We want to find the share of Zn replaced by Mg at which the lattice parameter c of ZnF2 (rutile) comes to 3.03 Å, to within 0.01 Å, using PET-MAD-S 1.6+D3(BJ) calculations in UPET 0.3.1. Only the settings 0, 25, 50, 75 and 100 % are available for runs.

At 75 %, the starting point, the result is 3.06 Å. This is too high. A single run says nothing about which way the value moves, so we tried 50 % as well and got 3.08 Å. The direction was wrong. On the other side, at 100 %, the result is 3.03 Å. The value is within the tolerance, and we stopped the search at this point, after three runs in total.